This search finds the biaxial strain in the (100) plane that brings the band gap of CdSnO3 (Cm) to 0.20 eV, with a tolerance of 0.01 eV. All runs were done with PBE in CP2K. Only the settings -1, 0, +1 and +2 % can be used here, so any value in between has to be judged from these runs.

Starting at -1 %, we obtain 0.30 eV.

Starting from an extreme setting, the first result was too high. Settings on that side are exhausted by definition, so we move inward to 0 %. The result there is 0.25 eV.

The last two runs suggest, by a straight line, a setting of about +1.0 %. At +1 %, the closest available, the result is 0.20 eV.

This falls inside the tolerance, so no further runs are needed. In total the search took three runs.